### The share of Se replaced by S at which Sc2Ge2Se5 (P-3m1) reaches the wanted mean nearest-neighbour distance

In this part we want to find the share of Se replaced by S at which the mean nearest-neighbour distance of Sc2Ge2Se5 (P-3m1) reaches 2.6762 Å, within 0.0060 Å. To answer this we ran calculations with rVV10 in Quantum ESPRESSO 7.5. Our choice was restricted to the settings we could actually run, which were 0, 40, 60, 80 and 100 %.

At 100 %, the result is 2.6286 Å.

The value from the first run, at the extreme setting, was too low. With only one direction left to go, we moved on to 60 %. This run gave 2.6757 Å. That lies within the tolerance of the target, so no more runs are needed.